At which biaxial strain in the (10-10) plane does the strain normal to the plane of SnS2 (CdI2 type) come to 0.33 %, within 0.07 %? Calculations with rVV10 in VASP answer this. The data set covers -1.6, -0.8, +0.8 and +1.6 % and no intermediate settings.

The first run, at -1.6 %, gives 0.73 %. So far the result is too high, and a crystal that is stretched in a plane usually gets thinner across it. This points to -0.8 % as the next setting. It gives 0.35 %. That result is close enough to 0.33 %, and the search stops after two runs.